At which thickness of a film with (001) faces does the mean nearest-neighbour distance of CrB (Cmcm) come to 1.9441 Å, within 0.0010 Å? The following runs with PBEsol in the unnamed plane-wave code settle this. The available settings are 4.3, 10.1, 15.9 and 21.7 Å. Calculations at any other setting cannot be requested.

A first run at 15.9 Å yields 1.9418 Å. The value is too low. With only one run we cannot tell the direction, so we try 10.1 Å next and get 1.9360 Å. The result moved away from the target. A run on the other side, at 21.7 Å, gives 1.9446 Å. Since this is close enough to 1.9441 Å, within the tolerance, no further runs are needed. The search took three runs in total.